I want to find which of the 13 crystals of space group C2 that contain sulfur reaches a density of 5.66 g/cm³, within 0.06 g/cm³. To answer this I calculate one candidate at a time with PET-MAD-S 1.6 in UPET.

The mean atomic mass is already known for every candidate and is listed below.

```
candidate     mean atomic mass (u)
Ge2SeS3                       53.4
AlInHgTe2S2                   94.5
K2Hg3Ge2S8                    72.1
Ga2Cu2TeS3                    61.3
Ga2Ag2SeS3                    66.3
In2Ag2SeS3                    77.6
In2Ag2TeS3                    83.6
Ga2Ag2Se3S                    78.0
In2Cu2SeS3                    66.5
CdCu2SnSe2S2                  72.5
ZnCu2SnSe2S2                  66.7
In2Ag2Te3S                   107.5
GeSeS                         61.2
```

For crystals of space group C2 that contain sulfur, earlier results link a higher mean atomic mass to a higher density in most cases. That guided which candidate I took.

Starting with Ge2SeS3, I obtain a density of 3.51 g/cm³.

That is too low, so the next candidate should have a higher mean atomic mass. I chose In2Ag2Te3S, whose mean atomic mass is 107.5 u. It gives 5.70 g/cm³.

This crystal meets the criterion, so I stopped after two runs.